The task was to find a crystal with a maximum zone-centre phonon frequency without LO shift of 184.94 cm⁻¹, within 10.00 cm⁻¹, among 9 crystals of space group Immm. Calculations used PET-OMAD-S in UPET 0.3.1, one crystal after another.

The mean atomic mass did not need calculating. It was known for all candidates, as follows.

| candidate | mean atomic mass (u) |
|---|---|
| ZnPb2TeSe2 | 128 |
| VNi2 | 56 |
| Pb3SeS2 | 127 |
| HgPb2TeSe2 | 150 |
| VPd2 | 88 |
| La3Mo2N3O4 | 60 |
| VPt2 | 147 |
| Ta2SiGe | 116 |
| BiSbTe3 | 143 |

Among crystals of space group Immm, a higher mean atomic mass had mostly gone with a lower maximum zone-centre phonon frequency without LO shift in earlier results. We used this to choose.

First came BiSbTe3. Its maximum zone-centre phonon frequency without LO shift was 144.10 cm⁻¹. Too low. The next candidate needed a lower mean atomic mass. ZnPb2TeSe2 had 128 u and gave 128.26 cm⁻¹. ZnPb2TeSe2 moved the result away from the target, contrary to the rule. Other things besides mean atomic mass mattered. The search went on. Since the value was below the target, the search moved to a lower mean atomic mass with Ta2SiGe, at 116 u, which gave 387.03 cm⁻¹. The linear estimate gave a mean atomic mass of about 125 u. Pb3SeS2, at 127 u, was the nearest candidate left. Its result was 191.53 cm⁻¹. That result lay within the tolerance. This was the crystal looked for, found after four runs.